The maximum zone-centre phonon frequency without LO shift of LuGaAsP (Pmm2) as a function of biaxial strain in the (010) plane

Using PET-OMat-S in UPET 0.3.1, we search for the biaxial strain in the (010) plane that gives LuGaAsP (Pmm2) a maximum zone-centre phonon frequency without LO shift of 292.9 cm⁻¹, within a tolerance of 0.4 cm⁻¹. Only the settings -1.6, -0.8, 0, +0.8 and +1.6 % can actually be computed here.

Starting at 0 %, we obtain 298.1 cm⁻¹. The value is too high, and one run alone does not show the direction, so we add a run at +1.6 %. Result: 292.8 cm⁻¹. The run at +1.6 % gives 292.8 cm⁻¹, close enough to 292.9 cm⁻¹, and we stop after two runs. For exactly 292.9 cm⁻¹, interpolation between the runs gives about +1.570 %.